Among 10 crystals of space group Cc that contain oxygen, we search for a band gap of 2.398 eV, with a tolerance of 0.100 eV. The band gap is calculated for one candidate after another, with r2SCAN in VASP 6.6.1. The table below lists the mean nearest-neighbour distance of each candidate. These values come from earlier calculations.

```
candidate  mean nearest-neighbour distance (Å)
PNO                                       1.57
Mg2VInO6                                  1.90
TiSnO4                                    1.83
Na4FeO3                                   2.07
YNbMn2O6                                  1.99
TiSiO4                                    1.65
YNbCd2O6                                  2.05
Ca2YNbO6                                  2.07
Zr2N2O                                    2.07
Mg2HfGeO6                                 1.86
```

Earlier results for crystals of space group Cc that contain oxygen show a trend. Those with a larger mean nearest-neighbour distance mostly have a smaller band gap. I used this to choose the next candidate. The search begins with YNbMn2O6. Its band gap is 1.441 eV. The result is below the target. The next candidate should have a smaller mean nearest-neighbour distance. We choose Mg2HfGeO6, at 1.86 Å. It gives 3.846 eV. We draw a straight line through the last two results. It meets the target at a mean nearest-neighbour distance of about 1.94 Å. The nearest remaining crystal is Mg2VInO6 (1.90 Å). Its result is 2.421 eV. That matches the target of 2.398 eV within the tolerance. The search ends with this crystal.